At which biaxial strain in the (001) plane does the mean nearest-neighbour distance of La (fcc) reach 3.6146 Å, within 0.0030 Å? We answer this with PBEsol calculations in VASP 6.6.1. The settings available for the runs are -2, -1, 0, +1 and +2 %, and no others.

Run one is at −2 %. It gives 3.5418 Å. The current value is too low. From physics, stretching a crystal usually moves its atoms apart. That points us to −1 %, and the run gives 3.5780 Å. Following a straight line through the two latest results, the target should lie near 0.0 %. The run at 0 %, the nearest setting, gives 3.6141 Å. That result is close enough to the target of 3.6146 Å, and we stop after three runs.